## In search of the right strain along [0001] under uniaxial stress: the volume per atom of AlSn (WC type)

Calculations with PBE, performed in VASP 6.6.1, are used to locate the strain along [0001] under uniaxial stress at which AlSn (WC type) has a volume per atom of 25.20 Å³, within 0.03 Å³. Within this study, a crystal can be computed at -4.5, -3, -1.5 and 0 % only.

A first calculation at 0 % yields 25.39 Å³. It is well established that stretching a crystal usually gives it more volume. As the current result was too high, the setting -3 % was the sensible next choice, and it returned 25.07 Å³. A linear estimate from the two most recent results points to roughly -1.8 %. The closest setting that can be used is -1.5 %, and it yields 25.20 Å³. This meets the target within the tolerance, and three runs were needed in all.